To determine the pressure at which CaAg2S2 (P-3m1) attains a minimum direct gap of 2.343 eV, within 0.010 eV, a series of evGW@r2SCAN calculations was carried out in VASP. The underlying structures are those obtained from an earlier relaxation with HSE06. Calculations are available only at 0, 5, 10 and 20 GPa, so the search is confined to these settings.

At 0 GPa, the initial run yields 2.139 eV. With the first run placed at one end of the range of settings and its result too low, the remaining candidates all lay on one side, and the following run, at 10 GPa, gave 2.274 eV. The last step went in the right direction but not far enough, so the next calculation is made further on, at 20 GPa. It gives 2.346 eV. The result of 2.346 eV at 20 GPa lies within the tolerance, and the search ends after three runs.

The complete series of runs, in the order in which it was carried out, is given in the following table.

```
pressure (GPa)  minimum direct gap (eV)
0                                 2.139
10                                2.274
20                                2.346
```